### Crystals that contain cadmium: search by formation energy

We search 10 crystals that contain cadmium for a formation energy of -1.42 eV/atom within 0.06 eV/atom, running PBEsol in Quantum ESPRESSO for one candidate after another. The table lists the mean nearest-neighbour distance of each candidate, taken from earlier calculations.

| candidate | mean nearest-neighbour distance (Å) |
|---|---|
| CdSb2O6 (P-31m) | 2.043 |
| Ca4CdO5 (Immm) | 2.363 |
| Ga2Cd4O7 (P6_3/mmc) | 2.084 |
| CdZnS2 (P3m1) | 2.372 |
| LiCdPt6 (P4/mmm) | 2.711 |
| CdCo2Ge (Heusler) | 2.555 |
| MgZnCd2S4 (P3m1) | 2.420 |
| LaGaCd (P-6m2) | 2.918 |
| InCd (P4/nmm) | 3.096 |
| ZnCd3S4 (Pmm2) | 2.424 |

Earlier results for crystals that contain cadmium show that those with a larger mean nearest-neighbour distance mostly have a higher formation energy. This guides the choice of the next candidate. We start with InCd. Its formation energy comes out as 0.02 eV/atom. The result is above the target. We move to a smaller mean nearest-neighbour distance and try CdCo2Ge (2.555 Å), which gives 0.16 eV/atom. The result for CdCo2Ge moved away from the target, against the rule of thumb, so the mean nearest-neighbour distance is not all that counts. Since the value is too high, we choose CdSb2O6, whose mean nearest-neighbour distance is smaller at 2.043 Å. The result is -1.40 eV/atom. This is the crystal the search was looking for.